### A screen of crystals that contain calcium for a chosen band gap

Among 8 crystals that contain calcium, we look for a band gap of 0.96 eV, allowing a tolerance of 0.07 eV. The band gap is computed with LDA in GPAW 26.7.0, one candidate at a time.

The formation energy of each candidate is known from earlier calculations and is listed in the following table.

```
candidate      structure  formation energy (eV/atom)
CaC2              I4/mmm                      0.0988
BaCaTi2O6         P4/mmm                     -3.4661
CaPbH4             P-6m2                     -0.1523
CaHfCo5Ni5          Cmm2                     -0.0679
Ca2Pb       antifluorite                     -0.6159
Ca2ZnWO6            I4/m                     -2.7993
Ca2AsCl             R-3m                     -1.7860
Ca2AgAu          Heusler                     -0.5747
```

The choice of the next candidate follows a tendency seen in earlier results for crystals that contain calcium, where a higher formation energy mostly goes with a smaller band gap.

1. The first candidate is Ca2Pb, with a band gap of 0.64 eV.
2. The value falls short of the target, so we turn to a lower formation energy and calculate Ca2ZnWO6 (-2.7993 eV/atom), which yields 2.92 eV.
3. Since the result is too high, the next candidate should have a higher formation energy. We choose Ca2AsCl, with -1.7860 eV/atom, and obtain 0.99 eV.

This value agrees with the target of 0.96 eV within the tolerance, so this crystal is the one looked for.